The aim is to find, among 13 crystals of space group P-4m2, a crystal whose minimum optical phonon frequency is 62.93 cm⁻¹ within 3.00 cm⁻¹. We calculate one candidate after another, using MACE-MPA-0 in MACE. From earlier calculations, the bulk modulus of each candidate is already known, and the table below lists these values.

```
candidate      bulk modulus (GPa)
Mn2Co3Pd3                  157.41
In2Ni2SnSb                  70.74
Sc2AlInN4                  137.63
RbScCuN2                    54.25
Al2SbAs                     60.28
Fe3Co3PtW                  192.39
Ti2MnAl2FeCu2              124.26
Mn2Ni3Cu3                  151.52
Co3Cu3Sb2                  138.96
ScInN2                     118.71
In2SbP                      49.17
Fe3Cu3Sb2                  112.98
Al2Ga2Sb3As                 53.67
```

To choose the next candidate, we rely on a trend seen in earlier results for crystals of space group P-4m2: a higher bulk modulus mostly comes with a higher minimum optical phonon frequency.

Our first choice is Sc2AlInN4. Its minimum optical phonon frequency is 96.83 cm⁻¹.

To bring the result down, we choose In2Ni2SnSb, whose bulk modulus is lower at 70.74 GPa. The calculation gives 63.79 cm⁻¹.

At 63.79 cm⁻¹, the value for In2Ni2SnSb meets the target of 62.93 cm⁻¹, and we stop after two runs.